### Search over the share of As replaced by P for a target volume per atom of AlAsO4 (P3_121)

Calculations with MACE-MPA-0+D3(BJ) in MACE 0.3.16 are used to find the share of As replaced by P at which AlAsO4 (P3_121) has a volume per atom of 13.0 Å³, to within 0.1 Å³. No settings other than 0, 33.3, 66.7 and 100 % were considered in the runs.

The search is started at 33.3 %, which gives 13.6 Å³.

With the value too high and only one run available, the direction is unknown. A second run is therefore made at 0 %, giving 13.9 Å³.

The target is estimated at about 100 % by a straight line through the last two points. A run at 100 %, the nearest available setting, gives 12.9 Å³.

With this, the tolerance is satisfied. In total, three runs were made.